This search looks among 8 crystals that contain germanium for a minimum direct gap of 1.52 eV within 0.06 eV. Each candidate is calculated in turn with PBE+D2 in Quantum ESPRESSO 7.5. Before these calculations, all structures were relaxed with PBEsol.

Each candidate comes with a known mean atomic mass, listed here.

| candidate | mean atomic mass (u) |
|---|---|
| SiGe (wurtzite) | 50.4 |
| SiGe (Imm2) | 50.4 |
| GeO2 (P3_221) | 34.9 |
| Ge3N4 (I-43d) | 39.1 |
| Si5Ge (Imm2) | 35.5 |
| SiGe7 (P-43m) | 67.1 |
| Si7Ge5 (P3m1) | 46.6 |
| SiGe (Cm) | 50.4 |

Guiding the choice is a rule from earlier results for crystals that contain germanium: as mean atomic mass rises, minimum direct gap mostly falls.

The search begins with Si7Ge5, which gives 0.51 eV. Since the result is too low, Si5Ge is chosen next for its lower mean atomic mass of 35.5 u, and it gives 1.03 eV. The value lies below the target. A candidate with a lower mean atomic mass is needed. GeO2, at 34.9 u, gives 3.53 eV. With three runs completed, the search comes to an end without finding the wanted crystal. Both the results and the rule behind the search point to a mean atomic mass between 34.9 u and 35.5 u. Among the candidates not yet computed, none has a value in that interval. The best result remains Si5Ge's, with 1.03 eV.